# Ni2Ge (P6_3/mmc): pressure required for a target lattice parameter c

For Ni2Ge (P6_3/mmc), the pressure giving a lattice parameter c of 5.069 Å within 0.003 Å is located with MACE-MPA-0 calculations in MACE 0.3.16. Calculations are available only at 0, 1.5, 3, 4.5 and 6 GPa.

The first run, at 0 GPa, gives 5.103 Å.

The result is too high. It is known that pressure usually shortens the lattice parameters, which points to 3 GPa. The run at 3 GPa gives 5.068 Å.

The target of 5.069 Å is thus met within tolerance, after two runs.

Between the runs, interpolation gives about 2.91 GPa for exactly 5.069 Å.